Which shear strain between [010] and [001] gives GeSnS4 (P2/m) the minimum direct gap we want?

The goal is to find the shear strain between [010] and [001] that brings the minimum direct gap of GeSnS4 (P2/m) to 1.691 eV, with a tolerance of 0.003 eV. Each run is a TASK calculation in GPAW. For the geometry, we used structures that had already been relaxed with PBE+D3(BJ). In this exercise, calculations are limited to 0, +2.25, +4.5 and +6.75 %.

At +4.5 %, the first calculation gives 1.674 eV.

The value lies below the target, and one run alone does not show the direction. So we also calculate at +2.25 % and get 1.691 eV. This meets the target: at +2.25 % the result is 1.691 eV, after two runs in total.